### Finding the share of Sc replaced by Zr that gives a target volume per atom for Sc4GaIn (P-6m2)

Target: volume per atom of Sc4GaIn (P-6m2) equal to 21.761 Å³ within 0.020 Å³, varying share of Sc replaced by Zr. Method PBE, code VASP 6.6.1. The setting can only take the values 0, 25, 50, 75 and 100 %.

I began at 100 % and got 21.372 Å³. Result of the first run is too low, and it was taken at the outermost setting. The search therefore continues on the only side left, with 50 %, giving 21.696 Å³. Right direction, too short. Going further, to 25 %, gives 21.753 Å³. That is within the tolerance of the target, so the search stops here after three runs.